Crystals that contain magnesium: selection by mean nearest-neighbour distance

For 10 crystals that contain magnesium, the question is which one reaches a mean nearest-neighbour distance of 2.780 Å within 0.030 Å. One candidate after another is calculated with PBEsol, using SIESTA. For all candidates, the mean atomic mass is known already, as listed here.

| candidate | structure | mean atomic mass (u) |
|---|---|---|
| Mg4PbSb2P2 | P4/mmm | 67.77 |
| Lu2MgTa | Heusler | 138.80 |
| MgZn | Fd-3m | 44.84 |
| MgCN2 | R-3m | 16.08 |
| Mg3Zn5S8 | Pm | 41.02 |
| MgZnCd2Se4 | P3m1 | 78.80 |
| Mg3Zn2CdO6 | Cm | 34.34 |
| Mg3HgSe2S2 | Amm2 | 61.95 |
| MgZn2O3 | Imm2 | 33.84 |
| MgTe | zinc blende | 75.95 |

For crystals that contain magnesium, earlier results indicate that the mean nearest-neighbour distance is mostly larger where the mean atomic mass is higher. This trend guides the choice.

For the first candidate, Mg3Zn5S8, the mean nearest-neighbour distance comes out as 2.353 Å.

This is too low, so a crystal with a higher mean atomic mass comes next: MgTe, whose mean atomic mass is 75.95 u. It gives 2.805 Å.

That crystal meets the target of 2.780 Å, and the search stops here.